**Biaxial strain in the (0001) plane as a control on the band gap of ZrS2 (CdI2 type)**

I sought the biaxial strain in the (0001) plane at which the band gap of ZrS2 (CdI2 type) comes to 0.58 eV with a tolerance of 0.01 eV, running PBE+D3(BJ) calculations in GPAW at several settings. The available data are limited to the settings -2.4, -1.6, -0.8 and 0 %.

The run at 0 %, with which I began, gives 0.63 eV. I began at one end of the range of settings, and the result there was too high. All remaining candidates lie on the opposite side, so the second run uses -0.8 %. It gives 0.59 eV. With 0.59 eV at -0.8 %, the target is reached, after two runs in all.